From 12 crystals that contain potassium, a crystal is to be identified whose formation energy is −2.21 eV/atom, within 0.08 eV/atom. The formation energy is obtained one candidate at a time from r2SCAN calculations in the unnamed plane-wave code. Earlier calculations give the following values of mean nearest-neighbour distance for the candidates.

| candidate | mean nearest-neighbour distance (Å) |
|---|---|
| CsKNb2O6 (R3m) | 2.06 |
| K3MoCl6 (Fm-3m) | 2.76 |
| KSrNb2O6 (P4/mmm) | 2.17 |
| CsK3Tl4O4 (P1) | 2.47 |
| K4BrCl3 (R-3m) | 3.17 |
| KNbO3 (R3m) | 2.06 |
| K3MoBr6 (Fm-3m) | 2.92 |
| K3MoF6 (Fm-3m) | 2.31 |
| K2TaAsO6 (Fm-3m) | 2.04 |
| KSrTi2O6 (P4/mmm) | 2.12 |
| KCd4P3 (R-3m) | 2.69 |
| K2PdCl4 (P4/mmm) | 2.58 |

Since earlier results for crystals that contain potassium show that a larger mean nearest-neighbour distance mostly accompanies a higher formation energy, this relation serves as a guide in choosing among the candidates.

The first crystal calculated is KCd4P3, with a result of −0.30 eV/atom. To lower the result, the search moves to a smaller mean nearest-neighbour distance: K2TaAsO6, with 2.04 Å, gives −2.17 eV/atom. The result matches the target of −2.21 eV/atom within the tolerance, so this crystal is the one looked for, found after two runs.